**Which of the crystals that contain aluminium has the wanted density**

Which of 9 crystals that contain aluminium has a density of 5.270 g/cm³, within 0.200 g/cm³? The density is calculated for one candidate at a time, with PBEsol in VASP 6.6.1.

The candidates and their known mean atomic masses are listed below.

```
candidate      structure  mean atomic mass (u)
BaZrAl2O6           Imm2                 37.85
MnAlSn            P4/nmm                 66.88
Nb2Al3CuRu4         Amm2                 73.46
AlCo2Si2           P-3m1                 40.20
Sc6Al3GaB2N12       P31m                 25.42
InAlSb2           P4/mmm                 96.33
AlAgPtRu        P4_2/mmc                107.75
TiNb2Al9            C2/m                 39.71
Sc2Al2InN5           R3m                 32.87
```

Earlier results for crystals that contain aluminium show a trend. Those with a higher mean atomic mass mostly have a higher density. We use this to guide the choice. BaZrAl2O6 is the first candidate. It gives 5.760 g/cm³. The result is above the target. The next choice is Sc2Al2InN5, with a lower mean atomic mass of 32.87 u. It gives 5.286 g/cm³. This matches the target of 5.270 g/cm³. The search stops with this crystal.